For IrO2 (rutile), I searched for the strain along [001] under uniaxial stress that gives a volume per atom of 10.71 Å³ within 0.01 Å³, using calculations with PBEsol in VASP 6.6.1. Only -3, -1.5, 0, +1.5 and +3 % could be used as settings in my runs.

My first run, at 0 %, gave 10.61 Å³. Because stretching a crystal usually gives it more volume, and my value was too low, I tried +1.5 % next and obtained 10.66 Å³. I drew a straight line through my last two results, which crosses the target near +3.0 %. The nearest setting available was +3 %, giving 10.71 Å³. Because this result is within the tolerance of the target, I did not need any further runs.

Here are all the runs described above, in the order in which I carried them out.

| strain (%) | volume per atom (Å³) |
|---|---|
| 0 | 10.61 |
| 1.5 | 10.66 |
| 3 | 10.71 |